## Selection by band gap among crystals of space group Cm

This entry records a search among 12 crystals of space group Cm for one with a band gap of 1.188 eV, to within 0.060 eV. Candidates are calculated one after another using revPBE in GPAW 26.7.0. Prior to these calculations, all structures had been relaxed using PBE.

For all candidates, the mean atomic mass is available in advance. The values are as follows.

| candidate | mean atomic mass (u) |
|---|---|
| GaInO3 | 46.51 |
| Ga4AsP3 | 55.84 |
| AlGaInP3 | 50.74 |
| Sc2In3BN6 | 44.10 |
| W5Mo3N8 | 82.44 |
| Ca4LiGaAs4 | 53.67 |
| Ga2Ge2Te5 | 102.52 |
| AlGa3In2Sb6 | 99.70 |
| Ta5NbW6 | 175.06 |
| In6SbAsP4 | 84.12 |
| Ba3Ti2SnO9 | 51.36 |
| Al3GaB2As6 | 51.82 |

Previous results for crystals of space group Cm point to an opposing tendency, namely that a higher mean atomic mass mostly accompanies a smaller band gap. This informs the choice.

The search began with AlGaInP3. Its band gap came out as 1.581 eV. The value lies above the target. The next calculation was for Ga4AsP3, which has a higher mean atomic mass (55.84 u), and the result was 1.129 eV. The result matches the target of 1.188 eV, so this is the crystal that was looked for. The search took two runs.